To find the number of layers at which MoTe2 (P6_3/mmc) has a minimum direct gap of 2.256 eV (within 0.007 eV), I ran a series of PBE0@PBE calculations in GPAW 26.7.0. Structural relaxation was carried out separately, with rev-vdW-DF2, prior to these calculations. Calculations can only be run at the following settings: 1, 2, 3 and 4 layers.

At 1 layer, the calculation gives 2.341 eV. An extreme setting was used first, and the value it produced is too high. The remaining options are all on one side, so the next run is at 2 layers, with the result 2.260 eV. This lies within the tolerance, so the search ends here.